Which of 8 crystals that contain barium reaches a density of states near the Fermi level of 0.444 states/eV per atom, within 0.010 states/eV per atom? Each candidate is calculated in turn with r2SCAN+D3(BJ) in GPAW.

Earlier calculations supply the volume per atom of the candidates, which the table below collects.

| candidate | volume per atom (Å³) |
|---|---|
| Ba2P (R-3m) | 50.3 |
| BaAlSi (P-6m2) | 27.6 |
| BaAu5 (P6/mmm) | 22.2 |
| BaAl2C2 (P-3m1) | 15.2 |
| BaSi2 (P6/mmm) | 24.8 |
| Ba3MgO (Pm-3m) | 34.9 |
| Ba2N (R-3m) | 35.3 |
| BaAl4 (I4/mmm) | 23.3 |

The choice is guided by earlier results for crystals that contain barium, in which the density of states near the Fermi level is mostly higher where the volume per atom is larger.

First, BaSi2 is calculated, giving 0.571 states/eV per atom. Since the result lies above the target, the next candidate should have a smaller volume per atom. The choice is BaAl2C2 (15.2 Å³), giving 0.200 states/eV per atom. Drawn through the last two results, a straight line meets the target at a volume per atom of about 21.5 Å³. Nearest among those left is BaAu5, at 22.2 Å³. It yields 0.446 states/eV per atom. This crystal is therefore the one sought, found after three runs.